To find a heat capacity at 300 K of 17.2 J/(K·mol of atoms) within 0.2 J/(K·mol of atoms) among 9 crystals that contain aluminium, the candidates are calculated one by one with PET-OMAD-S in UPET 0.3.1. For all candidates, the mean atomic mass is already available, as listed below.

| candidate | structure | mean atomic mass (u) |
|---|---|---|
| ScAlN2 | P-4m2 | 25 |
| BeAlNi2 | Heusler | 38 |
| GaAl3As4 | P-43m | 56 |
| AlB3P4 | P-43m | 23 |
| AlBSbP | P3m1 | 48 |
| TiAl2 | Cmcm | 34 |
| NbAl | I4_1/amd | 60 |
| ScAl3 | Cu3Au type | 31 |
| NbAlIr2 | P4/mmm | 126 |

Earlier results for crystals that contain aluminium show that those with a higher mean atomic mass mostly have a higher heat capacity at 300 K. This guides the choice of candidates. The search starts with NbAl, whose heat capacity at 300 K comes out as 23.0 J/(K·mol of atoms). To bring the value down, the next candidate is ScAlN2, with a lower mean atomic mass of 25 u. Its result is 17.4 J/(K·mol of atoms). With this result the search for a crystal matching 17.2 J/(K·mol of atoms) is complete.